Here we search for one setting. What biaxial strain in the (0001) plane brings the mean nearest-neighbour distance of Ge3N4 (P6_3/m) to 1.8515 Å? We accept any result within 0.0010 Å. The runs use GPAW 26.7.0 with PBE. Runs are possible at -1, 0, +1 and +2 %, and at no other setting.

First try: 0 %. This gives 1.8601 Å.

Physics tells us that stretching a crystal usually moves its atoms apart. The value is too high, so we step to −1 %. The result is 1.8510 Å.

That is within the tolerance, so the search ends.

We can go one step further on paper. Interpolating between runs, 1.8515 Å exactly would come at about −0.95 %.